The task is to find a crystal with a minimum direct gap of 1.96 eV, within 0.02 eV. There are 8 crystals that contain oxygen to choose from. We calculate them one by one with WC in ABINIT 10.8.3. We already have the formation energy for all candidates from earlier calculations. They are listed below.

\begin{tabular}{lr}
\hline
candidate & formation energy (eV/atom) \\
\hline
TiSnO3 (cubic perovskite) & -2.286 \\
AlBiO3 (P4mm) & -2.146 \\
Ba2MgO3 (P-3m1) & -2.360 \\
Ba2ZrTiO6 (Fm-3m) & -3.295 \\
AlBiO3 (cubic perovskite) & -2.108 \\
MgZn2O3 (P-3m1) & -1.835 \\
Ca2MgO3 (P-3m1) & -2.902 \\
TiSnO3 (P4mm) & -2.357 \\
\hline
\end{tabular}

Earlier results hold a useful hint for crystals that contain oxygen. Those with a higher formation energy tend to have a smaller minimum direct gap. So the formation energy guides the search.

We begin with Ca2MgO3 and obtain 4.41 eV.

This lies above the target. So we move to a higher formation energy. MgZn2O3 has -1.835 eV/atom and gives 1.95 eV.

With this crystal the search is complete.